This search looks for the pressure that gives Fe2Ni5Ir (I4/mmm) a mean nearest-neighbour distance of 2.5231 Å, allowing 0.0030 Å. All runs are done in Quantum ESPRESSO with PBE. The available settings are restricted to 0, 4, 8 and 16 GPa.

The search starts at 16 GPa, which gives 2.4844 Å.

The current value is too low. Since pressure usually brings the atoms closer together, the next run moves to 8 GPa, which gives 2.5100 Å.

By a linear estimate through the last two points, the target lies at about 3.9 GPa. The next run uses 4 GPa and yields 2.5244 Å.

The value is within the tolerance. The search ends.

Below, the complete sequence of runs is given as a table, from first to last.

| pressure (GPa) | mean nearest-neighbour distance (Å) |
|---|---|
| 16 | 2.4844 |
| 8 | 2.5100 |
| 4 | 2.5244 |